## Tuning the lattice parameter a of PbS (rock salt) by share of S replaced by Se

Calculations with PBE in VASP 6.6.1 are used to find the share of S replaced by Se that brings the lattice parameter a of PbS (rock salt) to 6.071 Å, within 0.010 Å. Calculations can be done at 0, 25, 50, 75 and 100 % and at no other setting.

The search begins at 0 %, with a result of 6.012 Å.

A value that is too low at the outermost setting leaves a single direction open. The search therefore continues with 50 % and obtains 6.122 Å.

The last two runs, joined by a straight line, point to about 27 %. At 25 %, the nearest setting available, the result is 6.069 Å.

This is within the tolerance, and the search ends.